**Strain along [100] under uniaxial stress and the uniaxial stress of CuAgS (Cmcm)**

At which strain along [100] under uniaxial stress does the uniaxial stress of CuAgS (Cmcm) reach 0.8 GPa, within 0.2 GPa? Calculations with PBEsol in VASP answer this. We can compute results at -2.4, -1.2, +1.2 and +2.4 %, and at no other setting.

First, a run at −1.2 %. It gives −0.9 GPa. The value so far is too low. It is known that more stretching needs more tensile stress. The next run therefore used +1.2 % and gave 0.8 GPa. This is close enough to the target of 0.8 GPa. The search stops here.